A value of the biaxial strain in its plane is looked for at which the electron affinity of SnSe (single layer) lies within 0.010 eV of 3.287 eV. The calculations are done in VASP 6.6.1 with HSE06. The structures were not relaxed in these calculations. They had already been relaxed with PBEsol. It should be kept in mind that runs are possible at 0, +1.5, +3 and +4.5 % and at no other settings.

To begin with, a calculation is made at 0 %. It gives 3.193 eV. The search was started at an extreme setting, and the result came out too low. Only one direction is left open. With +3 %, the next run yields 3.369 eV.

By a linear estimate through the last two points, about +1.6 % would be needed. The run is therefore made at +1.5 %, the nearest available setting, and gives 3.284 eV. The result is close enough to the target, 3.287 eV, and no further runs are needed. In total, three runs were made.